This search uses HSE06@PBE in GPAW to calculate the ionisation energy of 12 films with (110) faces that contain germanium, one at a time, until one comes to 4.7 eV within 0.2 eV. For the record, PBE was used to relax the crystal structures before these values were calculated.

Here is the band gap for each candidate, taken from earlier calculations.

```
candidate,crystal structure,film,band gap (eV)
CsRbGeF6(110),F-43m,6.4 Å,8.241
GeSnO4(110),I4_1md,9.4 Å,3.059
GeO2(110),rutile,9.5 Å,2.808
SiGe(110),zinc blende,"15.9 Å, H-capped",1.534
ZnGeP2(110),I-42d,3.9 Å,2.044
CaMgGe(110),half-Heusler,9.6 Å,1.051
SiGeO4(110),I4_1md,4.4 Å,4.818
GeSiC2(110),I-42d,"9.5 Å, H-capped",3.089
Si3GeC2(110),C222_1,13.7 Å,1.174
KNaGeF6(110),F-43m,11.7 Å,7.581
In2Ge2O7(110),C2/m,15.9 Å,3.130
Ge2N2O(110),Imm2,8.8 Å,2.901
```

In earlier results for films with (110) faces that contain germanium, a higher ionisation energy mostly came with a larger band gap, so the band gap serves as a guide.

Candidate one is SiGeO4(110), and it gives 10.0 eV.

Above target. Next is CaMgGe(110), chosen for its smaller band gap (1.051 eV), and it gives 3.8 eV.

The last two results, taken on a straight line, suggest a band gap of roughly 1.598 eV. Nearest to that among the rest is SiGe(110) (1.534 eV), giving 4.8 eV.

That is a match, which ends the search after three runs.